# Tuning the density of Cl (Cmce) by pressure

At which pressure does the density of Cl (Cmce) reach 2.49 g/cm³, within 0.05 g/cm³? HSE06+D3 calculations in VASP answer this. Calculations are limited to the settings 0, 1.5, 3 and 6 GPa.

The run at 0 GPa comes first and returns 1.86 g/cm³. The value so far is too low. Since pressure raises the density, the next setting is 1.5 GPa, which gives 2.26 g/cm³. The linear estimate from the last two runs is about 2.4 GPa, so the next run is at 3 GPa, the closest available setting: 2.48 g/cm³. The result is close enough to 2.49 g/cm³, and the search ends here.